At which strain along [11-20] under uniaxial stress does the volume per atom of Ge3Sn (R3m) come to 26.182 Å³, within 0.030 Å³? Calculations with GFN1-xTB in tblite give the answer. Results can be looked up for the settings -3, -1.5, 0, +1.5 and +3 %, but not for any intermediate setting.

We start at +3 %, which gives 26.434 Å³.
Given that the value is too high and that stretching a crystal usually gives it more volume, the appropriate next setting is +1.5 %. It yields 26.321 Å³.
From a linear estimate based on the last two runs, the target should lie at about -0.3 %. Running at 0 %, the closest available setting, gives 26.191 Å³.
That is close enough to the target of 26.182 Å³, and the search ends after three runs.